**The volume per atom of crystals that contain oxygen: a screening study**

To identify which of 13 crystals that contain oxygen has a volume per atom of 19.9 Å³, within 0.4 Å³, candidates are calculated singly with MACE-MPA-0 in MACE.

The mean atomic mass of each candidate is already known and is listed below.

```
candidate     structure  mean atomic mass (u)
BaHfTiSnO6        F-43m                    58
Au2SnPbO4         P-3m1                    98
Ba2SrHf2TiO9       Cmmm                    61
WMo3O12              P4                    41
La2CrO6           I-42m                    47
MgSi2SnO7            C2                    28
NaLaZr2O6          Cmmm                    44
Ca2SiGeO6         Fm-3m                    28
Mg4SnO5            R-3m                    30
HfTiSn2O8          P3m1                    49
CeO                 R3m                    78
Te3SeO12           P4/m                    41
BaSrZnWO6         F-43m                    57
```

As a guide, earlier data on crystals that contain oxygen show that the volume per atom is mostly larger for those whose mean atomic mass is higher. First, Mg4SnO5 is calculated. Its volume per atom is 10.9 Å³. The result is too low. The next candidate, BaHfTiSnO6, has a higher mean atomic mass (58 u) and gives 13.6 Å³. Since the value falls short of the target, a crystal with a higher mean atomic mass is chosen next. This is CeO, at 78 u, which gives 20.0 Å³. This matches the target within the tolerance, so this crystal is the one sought.